The biaxial strain in the (100) plane is sought at which the volume per atom of Ga2In2AsN3 (Pmm2) comes to 16.372 Å³, to within 0.010 Å³. Runs use MACE-MPA-0 with MACE 0.3.16. Calculations are available only at 0, +0.5, +1 and +1.5 %.

The first run, at 0 %, gives 16.285 Å³. The value so far is too low. Since stretching a crystal usually gives it more volume, the next run uses +0.5 %, which gives 16.373 Å³. This is within the tolerance of the target, and the search ends after two runs.